At which pressure does the density of MgZnSe2 (R-3m) reach 5.24 g/cm³, within 0.01 g/cm³? I answer this question with PET-MAD-S 1.6 calculations in UPET 0.3.1. The settings at which I am able to carry out runs are 0, 0.5, 1 and 1.5 GPa.

I start with a run at 0 GPa and obtain 5.21 g/cm³. My result is too low at this point. Since pressure raises the density, the next setting should be 1 GPa. It gives 5.28 g/cm³. The linear estimate from the last two runs puts the target at about 0.43 GPa. The nearest setting I can use is 0.5 GPa, and there I get 5.24 g/cm³. This result lies within the tolerance of the target value, so no further run is needed.